**Finding the biaxial strain in the (0001) plane that gives MoP (WC type) a chosen strain normal to the plane**

We want to know at which biaxial strain in the (0001) plane the strain normal to the plane of MoP (WC type) reaches −1.5 %, within 0.2 %. We answer this with PBE calculations in Quantum ESPRESSO. Runs are available at -2.4, -1.2, +1.2 and +2.4 % and at no other settings.

We begin at −1.2 % and obtain 0.8 %. The value obtained so far is too high. Since a crystal that is stretched in a plane usually gets thinner across it, the next run uses +1.2 %, which gives −0.7 %. The linear estimate from the last two runs is about +2.5 %. The nearest setting we can use is +2.4 %, and it gives −1.4 %. This is within the tolerance, so the search is complete.